Among 10 crystals that contain phosphorus, we are looking for one with a maximum zone-centre phonon frequency without LO shift of 378.79 cm⁻¹, within 30.00 cm⁻¹. We compute the maximum zone-centre phonon frequency without LO shift for one crystal after another, using r2SCAN+D3(BJ)-ATM in the unnamed code. Here is the mean atomic mass of each candidate, known before the search starts.

| candidate | mean atomic mass (u) |
|---|---|
| Al2InP2N (P3m1) | 40.8 |
| GaP (zinc blende) | 50.3 |
| CaCdSn2P4 (I-4) | 64.2 |
| Al2InAsP2 (P3m1) | 50.9 |
| InBPN (P3m1) | 42.7 |
| In3AsP2 (Imm2) | 80.2 |
| NbPO4 (Cmcm) | 31.3 |
| TaPO4 (Cmcm) | 46.0 |
| GaAlP2 (P3m1) | 39.7 |
| BP (zinc blende) | 20.9 |

Earlier results give a useful rule for crystals that contain phosphorus: where the mean atomic mass is higher, the maximum zone-centre phonon frequency without LO shift is mostly lower. We let this guide the choice.

Our first choice is TaPO4, and we get 1082.33 cm⁻¹. Too high. In3AsP2, whose mean atomic mass is 80.2 u, is higher in mean atomic mass and gives 331.51 cm⁻¹. As the result falls short of the target, Al2InAsP2, with a lower mean atomic mass of 50.9 u, is calculated next and gives 441.23 cm⁻¹. Linearly, the last two results point to a mean atomic mass near 67.6 u. The closest candidate still open is CaCdSn2P4 at 64.2 u, which gives 353.53 cm⁻¹. So this crystal is the one we wanted, and we are done.